Among 10 films that contain sulfur, a crystal with a surface energy of 0.52 J/m² within 0.02 J/m² is sought. The surface energy is calculated for one candidate at a time, with LDA in SIESTA. Listed below is the mean nearest-neighbour distance of every candidate, as known from earlier calculations.

<table>
<tr><th>candidate</th><th>crystal structure</th><th>film</th><th>mean nearest-neighbour distance (Å)</th></tr>
<tr><td>GaInTeS(100)</td><td>Pmn2_1</td><td>8.2 Å</td><td>2.58</td></tr>
<tr><td>Ni3S2(0001)</td><td>R32</td><td>4.7 Å</td><td>2.16</td></tr>
<tr><td>ScS(001)</td><td>rock salt</td><td>7.7 Å</td><td>2.47</td></tr>
<tr><td>Ge2TeS(11-20)</td><td>R3m</td><td>8.0 Å</td><td>2.55</td></tr>
<tr><td>CdS(110)</td><td>zinc blende</td><td>18.5 Å</td><td>2.48</td></tr>
<tr><td>CdHgS2(11-20)</td><td>R3m</td><td>4.1 Å</td><td>2.44</td></tr>
<tr><td>CdHgSeS(11-20)</td><td>R3m</td><td>6.4 Å</td><td>2.51</td></tr>
<tr><td>Al2S3(10-10)</td><td>R-3c</td><td>7.0 Å</td><td>2.26</td></tr>
<tr><td>Li2S(11-20)</td><td>P6_3/mmc</td><td>7.8 Å</td><td>2.30</td></tr>
<tr><td>Zn2SeS(11-20)</td><td>P3m1</td><td>3.9 Å</td><td>2.28</td></tr>
</table>

For films that contain sulfur, earlier results indicate that the surface energy is mostly lower where the mean nearest-neighbour distance is larger. Candidates are chosen accordingly.

The surface energy of CdHgS2(11-20), taken first, comes out as 0.47 J/m².

With the result too low, Zn2SeS(11-20) is calculated next, as its mean nearest-neighbour distance of 2.28 Å is smaller. The value obtained is 0.52 J/m².

This crystal is therefore the one sought, and the search ends after two runs.